A volume per atom of 20.1 Å³, within 0.5 Å³, is sought among 9 crystals that contain praseodymium. For this purpose, the candidates are calculated individually with VASP 6.6.1 at the PBEsol level.

Known values of the mean atomic mass are collected for every candidate in the table below.

```json
[
  {"candidate": "PrCrO3 (cubic perovskite)", "mean atomic mass (u)": 48.2},
  {"candidate": "Pr2Ge2Sn (P4/mbm)", "mean atomic mass (u)": 109.2},
  {"candidate": "PrCdHg2 (Heusler)", "mean atomic mass (u)": 163.6},
  {"candidate": "Ba2PrCu3O7 (Pmmm)", "mean atomic mass (u)": 55.2},
  {"candidate": "PrSbTe (P4/nmm)", "mean atomic mass (u)": 130.1},
  {"candidate": "Pr2TeO2 (P-3m1)", "mean atomic mass (u)": 88.3},
  {"candidate": "PrTaTe (P4/nmm)", "mean atomic mass (u)": 149.8},
  {"candidate": "Pr2TiMnO6 (Fm-3m)", "mean atomic mass (u)": 48.1},
  {"candidate": "Sr2PrSbO6 (Fm-3m)", "mean atomic mass (u)": 53.4}
]
```

Earlier results for crystals that contain praseodymium show that those with a higher mean atomic mass mostly have a larger volume per atom. This was used to guide the choice of candidates.

For PrTaTe, the first candidate, the volume per atom is calculated to be 23.3 Å³.

A crystal with a lower mean atomic mass is required because the result lies above the target. PrSbTe, with a mean atomic mass of 130.1 u, is calculated next and gives 28.3 Å³.

For PrSbTe, the deviation from the target increased rather than decreased, indicating that the mean atomic mass does not fully account for the result. The search proceeds nonetheless. Since the value is too high, the search moves to a lower mean atomic mass. For Ba2PrCu3O7, with 55.2 u, 13.3 Å³ is obtained.

From a linear estimate, a mean atomic mass of about 89.2 u is expected to give the target. The calculation is therefore performed for Pr2TeO2 (88.3 u), the closest remaining candidate, giving 20.0 Å³.

As this value lies within the tolerance of the target, the search among the crystals was concluded with this candidate.